Which biaxial strain in the (111) plane brings the density of Mg3ZnTe4 (P-43m) to a set value

We look for the biaxial strain in the (111) plane that brings the density of Mg3ZnTe4 (P-43m) to 4.108 g/cm³, allowing a deviation of 0.010 g/cm³. The runs are PBE calculations carried out in VASP. Here the available settings are -2, -1, 0, +1 and +2 %, and results exist for no others.

The search opens with a run at 0 %, which gives 4.055 g/cm³.

The result up to now is too low. It is known that stretching a crystal usually lowers its density, so the setting should be changed in that sense, and we therefore try −1 %, obtaining 4.106 g/cm³. That is close enough to the target, and the search is complete after two runs.